### Band gap across crystals that contain hydrogen: search for a target value

Among 11 crystals that contain hydrogen, we look for a band gap of 2.856 eV, to within 0.100 eV, running LDA in Quantum ESPRESSO for one candidate after another. Geometries come from an earlier relaxation with PBEsol.

Each candidate's mean atomic mass is known in advance and listed below.

```
candidate  structure  mean atomic mass (u)
MgCdB4H16       Cmm2                   8.9
RbHS          P2_1/m                  39.5
CsKH2           R-3m                  43.5
PbH2O2            Cm                  48.2
CaH2CClO3       C2/m                  17.2
LiH        rock salt                   4.0
NaHS          P2_1/m                  18.7
CsRbH2          R-3m                  55.1
Mg4H7F          Amm2                  10.3
CsTlH2          R-3m                  84.8
MgZnTl2H6      Fm-3m                  50.4
```

Among crystals that contain hydrogen, earlier results show that a higher mean atomic mass mostly goes with a smaller band gap, and the choice follows this. The first candidate is CaH2CClO3, and its band gap comes out as 3.446 eV. Above target, so the search moves to a higher mean atomic mass: NaHS at 18.7 u gives 2.960 eV. Too high. Turning to a higher mean atomic mass, the next candidate is RbHS (39.5 u), which gives 2.823 eV. This is the crystal that was looked for. It meets 2.856 eV, and the search needed three runs.